We sought the strain along [111] under uniaxial stress at which the transverse strain of WO3 (ReO3 type) reaches 0.613 %, within 0.100 %, using PBE calculations in ABINIT 10.8.3. Runs can be carried out only at -3, -1.5, +1.5 and +3 %, with no intermediate settings.

The search starts at -3 % with a result of 1.108 %. With the current value too high, the choice of the next setting follows from the fact that a crystal that is stretched in one direction usually shrinks across it. Accordingly, -1.5 % is calculated next and yields 0.550 %. With this result inside the tolerance, the search stops, having taken two runs in total. Interpolated between the runs, the setting giving precisely 0.613 % lies at about -1.67 %.